### Bi2Sb4Te7Se2 (Cm): biaxial strain in the (100) plane required for a given strain normal to the plane

Objective: a strain normal to the plane of -1.255 % ± 0.200 % for Bi2Sb4Te7Se2 (Cm), reached by adjusting the biaxial strain in the (100) plane. Method: PET-MAD-S 1.6+D3(BJ), run in UPET. The available settings are limited to -3, -1.5, +1.5 and +3 %, and no runs are possible in between.

Run 1 at -3 %: 1.813 %. The result so far is too high, and a crystal that is stretched in a plane usually gets thinner across it. On that basis the search continues with -1.5 %, which returns 0.798 %. By a linear estimate the target lies at about +1.5 %. The nearest setting, +1.5 %, is run next and gives -0.666 %. The last two runs, joined by a straight line, point to roughly +2.7 %. Run at +3 %: -1.276 %. The search ends here, since the result is close enough to the target. Total: four runs.